**Screening films with (001) faces that contain oxygen for a target electron affinity**

Using revTPSS in VASP, candidates from 13 films with (001) faces that contain oxygen are calculated one after another until one has an electron affinity of 3.47 eV, within 0.20 eV. All crystal structures had first been relaxed with PBEsol. For each candidate, the band gap from earlier calculations is as follows.

| candidate | crystal structure | film | band gap (eV) |
|---|---|---|---|
| ZrHfO4(001) | P2_1/c | 5.4 Å | 3.84 |
| ZnSn2O5(001) | Cmcm | 15.4 Å | 0.94 |
| LiAlO2(001) | P4_12_12 | 4.7 Å | 3.70 |
| GeO2(001) | rutile | 7.2 Å | 0.78 |
| Ta3In3Te4O8(001) | – | 8 Å, Te at the surface | 0.25 |
| MgO(001) | – | 8 Å, Mg at the surface | 3.80 |
| HfO2(001) | rutile | 6.4 Å | 4.42 |
| SnO2(001) | rutile | 8.0 Å | 0.72 |
| SnSO(001) | P2_13 | 11.5 Å | 1.20 |
| Ba2HfO4(001) | I4/mmm | 20.0 Å | 3.01 |
| TiO2(001) | P4_2/mnm | 7.4 Å | 1.71 |
| NaClO3(001) | P2_1/m | 6.2 Å | 5.69 |
| Ta3In3Se4O8(001) | – | 8 Å, Se at the surface | 0.50 |

Guide for films with (001) faces that contain oxygen, from earlier results: a larger band gap mostly comes with a smaller electron affinity.

1. The first candidate is SnSO(001). Its electron affinity comes out at 5.08 eV.
2. The result exceeds the target, so the search moves to a larger band gap: Ba2HfO4(001) (3.01 eV) yields 0.71 eV.
3. The last two results, on a straight line, call for a band gap near 1.87 eV. TiO2(001) comes closest with 1.71 eV and gives 3.92 eV.

After three runs, the search stops without a result. The results so far and the rule behind the search put the band gap of the wanted crystal between 1.71 eV and 3.01 eV. No untried candidate lies in that range. The closest result was TiO2(001), with 3.92 eV.